**A search among crystals of two elements for a chosen effective electron mass**

The question was which of 10 crystals of two elements had an effective electron mass of 0.496 mₑ, within 0.080 mₑ. The effective electron mass was calculated with r2SCAN+rVV10 in VASP 6.6.1, one candidate at a time. The table below lists the minimum direct gap of the candidates, taken from earlier calculations.

| candidate | minimum direct gap (eV) |
|---|---|
| BN (R3m) | 5.4 |
| AlN (wurtzite) | 4.9 |
| CS2 (Pa-3) | 3.5 |
| OsO4 (C2/c) | 3.5 |
| CdSe (zinc blende) | 1.0 |
| HgI (I4/mmm) | 2.1 |
| MoTe2 (P6_3/mmc) | 1.1 |
| SnO (Pmn2_1) | 2.3 |
| Bi2Te3 (R-3m) | 0.7 |
| HgSe (Pnma) | 1.6 |

The selection was guided by earlier results for crystals of two elements, in which the effective electron mass was mostly larger where the minimum direct gap was larger.

A first calculation, for CdSe, gave an effective electron mass of 0.089 mₑ. Too low a value led to HgI, whose minimum direct gap of 2.1 eV was larger. The calculation gave 0.202 mₑ. A straight line through the two most recent results met the target at a minimum direct gap of about 5.0 eV. Since AlN came nearest with 4.9 eV, it was taken next and gave 0.310 mₑ. The result fell short of the target, and a candidate with a larger minimum direct gap was chosen, BN at 5.4 eV. This gave 0.483 mₑ. This crystal matched the target, and the search was complete after four runs.